Question: at which pressure does the density of BaNi2As2 (I4/mmm) reach 6.937 g/cm³, within 0.030 g/cm³? Calculations with PET-OMat-S in UPET 0.3.1 are used to answer it. Only the settings 0, 1.5, 3 and 6 GPa are accessible to the calculations.

Starting point: 0 GPa, with a result of 6.611 g/cm³.

The current value is too low. Since pressure raises the density, the next run moves to 3 GPa, which gives 6.934 g/cm³. That lies within the tolerance, so no further run is needed. Total: two runs.